**Tuning the film height of WS2 (single layer) by strain along a shortest lattice vector under uniaxial stress**

Goal: find the strain along a shortest lattice vector under uniaxial stress at which the film height of WS2 (single layer) reaches 3.430 Å, within 0.005 Å. Calculated with GFN1-xTB in tblite 0.8.0. We can compute at 0, +1.5, +3 and +6 % and at no other settings.

Run 1, at 0 %, gives 3.464 Å. The value from the first run was too high. That run was already at an end of the available settings. So the search moves to the one side left. Next is +3 %, with 3.415 Å.

By a straight line through the last two points, the target lies at about +2.1 %. The run at +1.5 %, the closest setting available, gives 3.440 Å. No setting meets the target. The target of 3.430 Å lies between the results for +1.5 % and +3 %. Neither result is within the tolerance. The closest is +1.5 %, with 3.440 Å. A straight line between the two results reaches 3.430 Å at about +2.1 %.